Screening crystals that contain arsenic for a target formation energy

The aim is to find, among 12 crystals that contain arsenic, a crystal whose formation energy is within 0.0200 eV/atom of -0.1400 eV/atom. Each candidate is calculated in turn with PBEsol in VASP.

The mean atomic mass of each candidate is already known:

```
candidate,structure,mean atomic mass (u)
V2AsC,P6_3/mmc,47.2
AlGa4Sb2As3,R3m,77.4
In6SbAs2P3,P3m1,87.8
AlGa5As6,Pmm2,68.8
Mg3AsP,Pmm2,35.8
Al5Ga3Sb4As4,Pm,70.7
Al2Ga3Sb4As,Cm,82.5
AlGa4AsP4,Imm2,50.5
PdAs2O6,P-31m,39.1
AlIn4AsP4,R3m,68.5
In8Sb7As,R3,115.4
Ga2In2As3P,Cm,78.1
```

Earlier results for crystals that contain arsenic show that those with a higher mean atomic mass mostly have a higher formation energy, which guides the choice.

1. Mg3AsP comes first and gives -0.5538 eV/atom.
2. This is too low, so a crystal with a higher mean atomic mass follows: Al5Ga3Sb4As4 (70.7 u), which gives -0.2040 eV/atom.
3. A straight line through the last two points gives a mean atomic mass of about 77.1 u. We take AlGa4Sb2As3, whose mean atomic mass of 77.4 u is nearest among those left, and obtain -0.2035 eV/atom.
4. The value falls short of the target, so Al2Ga3Sb4As, with a higher mean atomic mass of 82.5 u, comes next and gives -0.1526 eV/atom.

This crystal matches the target of -0.1400 eV/atom within tolerance and is the one sought, found after four runs.